This search covers 9 crystals of space group P4/mmm, and the aim is a volume per atom of 34.672 Å³ within 0.400 Å³. Candidates are calculated one by one with PBEsol in VASP. The following table gives the mean atomic mass of each candidate, which is already known.

| candidate | mean atomic mass (u) |
|---|---|
| RbKSb2O6 | 46.41 |
| K2ZrMoO6 | 36.14 |
| La3Al2RuO9 | 47.72 |
| CaTi2ZnO6 | 29.72 |
| InTlI2 | 143.25 |
| ZrSn2Pb3O9 | 72.95 |
| TiTa2Co9 | 78.35 |
| TiAl2Bi3O9 | 58.18 |
| Ge2SnS3 | 60.02 |

The choice draws on earlier results for crystals of space group P4/mmm: those with a higher mean atomic mass mostly show a larger volume per atom.

First in line is K2ZrMoO6, whose volume per atom is 13.164 Å³. With the result too low, TiTa2Co9 is chosen for its higher mean atomic mass of 78.35 u. It yields 11.342 Å³. Contrary to expectation, the value for TiTa2Co9 is further from the target, showing that the mean atomic mass is not the only factor. The search continues from here. With the result too low, InTlI2 is chosen for its higher mean atomic mass of 143.25 u. It yields 34.908 Å³. That value lies close enough to 34.672 Å³, and this crystal ends the search after three runs.